### Finding a crystal with a wanted transverse speed of sound among crystals that contain nickel

The question was which of 11 crystals that contain nickel has a transverse speed of sound of 2.81 km/s, within 0.05 km/s. The transverse speed of sound had to be calculated with PBEsol in Quantum ESPRESSO for one candidate at a time.

The known values of mean atomic mass for the candidates are these:

```
candidate              mean atomic mass (u)
Sc3Al3Ga2Ni (P-62m)                      46
NiO (R-3m)                               37
TaNiSi (half-Heusler)                    89
Al2NiCu (Heusler)                        44
TiNiSn (half-Heusler)                    75
NiSb2O6 (P-31m)                          44
ZnNiCu2 (P4/mmm)                         63
Ni3Si (Cu3Au type)                       51
Al3NiRu2 (P-3m1)                         57
Co3Ni (Cu3Au type)                       59
MgNi2Sn (Heusler)                        65
```

For crystals that contain nickel, earlier results indicate that the transverse speed of sound is mostly lower where the mean atomic mass is higher. The choice of candidates followed this.

I began with TiNiSn, whose transverse speed of sound came out as 3.17 km/s. To bring the value down, the next crystal needed a higher mean atomic mass. I took TaNiSi, with 89 u, and the result was 2.80 km/s. The search can stop here, as this crystal matches the target value, 2.81 km/s.